# Targeting a specified volume per atom in Te (Pm-3m) through control of pressure

This search seeks the pressure for which Te (Pm-3m) has a volume per atom of 29.7 Å³, with a tolerance of 0.1 Å³. Each run is an LDA calculation performed in GPAW. Calculations are available only at the following settings: 0, 1.5, 3 and 4.5 GPa.

The search begins at 3 GPa, where the result is 29.1 Å³. So far the value is too low. It is known that pressure lowers the volume per atom. The search therefore moves to 0 GPa, and the result is 30.4 Å³. A linear estimate from the two latest runs gives approximately 1.6 GPa. The nearest available setting is 1.5 GPa, where the result is 29.7 Å³. This agrees with the target of 29.7 Å³ within the tolerance, and the search ends after three runs.

The following table summarises all runs in the sequence in which they were performed.

```
pressure (GPa)  volume per atom (Å³)
3                               29.1
0                               30.4
1.5                             29.7
```